We search for the pressure that brings the density of FeCo (CsCl type) to 8.62 g/cm³ within 0.01 g/cm³, using PBEsol in GPAW. Runs are available at 0, 1.5, 3 and 4.5 GPa and at no other setting.

We start at 1.5 GPa and obtain 8.64 g/cm³. With the value too high, the study turns to the side that the physics favours, because pressure raises the density. It runs 0 GPa and obtains 8.58 g/cm³. No available setting meets the tolerance. The neighbouring settings 0 GPa and 1.5 GPa bracket the target of 8.62 g/cm³, yet both miss it. Of the two, 1.5 GPa comes closest at 8.64 g/cm³. Linear interpolation places the target at about 1.0 GPa.